Among 8 crystals of space group Imm2 that contain selenium, a crystal with a Young's modulus of 37.9 GPa is sought, with a tolerance of 2.0 GPa. Each candidate is calculated in turn, using PET-MAD-S 1.6+D3(BJ) in UPET. Earlier calculations give the mean nearest-neighbour distance of every candidate. These values are collected in the table below.

| candidate | mean nearest-neighbour distance (Å) |
|---|---|
| Mg5Hg2Te6Se | 2.73 |
| MgHg4Se4S | 2.60 |
| Mg2HgTe2Se | 2.70 |
| Mo2TeSe3 | 2.56 |
| MgZn4Se4S | 2.42 |
| Zn5TeSeS3 | 2.38 |
| W3MoSe2S6 | 2.42 |
| W2TeSe3 | 2.56 |

Earlier results for crystals of space group Imm2 that contain selenium show that those with a larger mean nearest-neighbour distance mostly have a lower Young's modulus. This guides the choice of candidates.

Mo2TeSe3 is calculated first. The result is 77.9 GPa. Since the result lies above the target, a crystal with a larger mean nearest-neighbour distance is taken next: Mg2HgTe2Se, at 2.70 Å, which gives 35.1 GPa. Since the result is too low, MgHg4Se4S is chosen next for its smaller mean nearest-neighbour distance of 2.60 Å. It yields 39.0 GPa. This value is within the tolerance. The search thus ends after three runs with this crystal.